The question addressed here is at which strain along [001] under uniaxial stress the uniaxial stress of BeBrCl (Ima2) equals 0.11 GPa to within 0.02 GPa. Calculations with r2SCAN+D3(BJ) in VASP are used to answer it. The available runs are restricted to the settings -2, -1, +1 and +2 %.

Starting at -1 %, the calculation returns -0.11 GPa. It is known that more stretching needs more tensile stress. With the present value too low, the appropriate next setting is +1 %, and it gives 0.10 GPa. With this result the target of 0.11 GPa is met within the tolerance, and the search ends.